Selecting from crystals that contain palladium by shear modulus

Calculations with SevenNet-l3i5 in SevenNet were run on 15 crystals that contain palladium, one at a time, to find one whose shear modulus reached 64.02 GPa within 2.00 GPa. The table below records the formation energy of the candidates, taken from earlier calculations.

```
candidate            formation energy (eV/atom)
Zr3Al3Ag2Pd (P-62m)                       −0.48
Ni5Pd (P-6m2)                              0.05
NaScPd6O8 (Pm-3)                          −1.03
Ni2Pd3PtSi3 (Amm2)                        −0.68
Cu3Pd3Sn2 (Pmm2)                          −0.29
ZnPd6BBi (P-6)                            −0.28
CaPd2AsP (P4mm)                           −0.79
Fe3CoNiPd (Amm2)                          −0.07
Pd3PtSiGe3 (Pm)                           −0.50
Ni2Pd (CdI2 type)                          0.06
Cu2PdPt (C2/m)                            −0.12
PdPtSi2 (P2_1/m)                          −0.61
MnCoNiPd (Pmmm)                           −0.02
Fe6Co5Pd (Pmmm)                           −0.08
EuAl9NiPd (P-6m2)                         −0.42
```

The next candidate was chosen using earlier results for crystals that contain palladium, in which a higher formation energy mostly came with a higher shear modulus. The first crystal calculated was Ni2Pd3PtSi3, with a result of 42.85 GPa. To bring the value up toward the target, a higher formation energy was tried: Cu3Pd3Sn2, at −0.29 eV/atom, which gave 23.72 GPa. Cu3Pd3Sn2 went the wrong way, against the rule of thumb. The formation energy evidently did not decide the result alone. Continued. To bring the value up toward the target, a higher formation energy was tried: Ni2Pd, at 0.06 eV/atom, which gave 64.22 GPa. Its result lay within the tolerance, so this was the crystal looked for. The search ended after three runs.